My question here is simple: what thickness of a film with (110) faces brings the minimum direct gap of BaTe (rock salt) to 2.3 eV, give or take 0.1 eV? To find out, I ran PBE calculations in SIESTA. The geometries were relaxed beforehand, using PBEsol. The settings available to me were limited to 4.9, 9.8, 14.7 and 19.7 Å.

I began with 19.7 Å, which gives 1.7 eV. Because I had started at an extreme setting and fallen short, there was only one direction left to go. I moved to 14.7 Å and obtained 1.8 eV. That step went the right way but not far enough, so I went further, to 9.8 Å. It gives 2.3 eV. This is within the tolerance, so the search is over.